A screen of crystals that contain vanadium by longitudinal speed of sound

We looked for a crystal among 13 crystals that contain vanadium whose longitudinal speed of sound is 8.8 km/s, with a tolerance of 0.1 km/s. Each candidate was calculated in turn with r2SCAN in the unnamed code. Here are the mean nearest-neighbour distances of all the candidates, as found in earlier calculations.

```
candidate         mean nearest-neighbour distance (Å)
V3Rh5 (Amm2)                                     2.62
TaNb2VC4 (I-4m2)                                 2.18
V4N3O (Pm-3m)                                    2.06
HfVMo2 (P2/m)                                    2.67
VWGe (I4mm)                                      2.66
VPd2 (Immm)                                      2.68
Ta2VN3 (P-6m2)                                   2.16
V6GeSn (Pm-3)                                    2.40
V3Si (Pm-3n)                                     2.41
VSi2 (P6_222)                                    2.47
TaVN2 (Imm2)                                     2.12
VMoSiGe3 (Cm)                                    2.62
TaVWC2 (R3m)                                     2.12
```

Our choice was guided by earlier results for crystals that contain vanadium, where those with a larger mean nearest-neighbour distance mostly have a lower longitudinal speed of sound. We started with TaVN2, which gives 7.9 km/s. The result is too low. V4N3O, with a mean nearest-neighbour distance of 2.06 Å, is a candidate with a smaller mean nearest-neighbour distance, and it gives 8.8 km/s. Since this is within the tolerance of the target, we can stop here.